To find the pressure at which ZnHgS2 (P3m1) attains a density of 5.95 g/cm³, within 0.01 g/cm³, we performed a series of PET-OMat-S calculations with UPET. Since runs are possible only at 0, 1, 2 and 3 GPa, the answer is restricted to these values.

The first calculation, at 0 GPa, gives 5.85 g/cm³.

It is known that pressure raises the density. As the current result was too low, this pointed to 2 GPa as the next setting, and the run there gave 6.05 g/cm³.

Drawing a straight line through the last two points suggests that the target is reached at roughly 1.0 GPa. At the nearest available setting, 1 GPa, the calculation yields 5.95 g/cm³.

The calculation at 1 GPa gives 5.95 g/cm³, which satisfies the target of 5.95 g/cm³. In total, three runs were needed.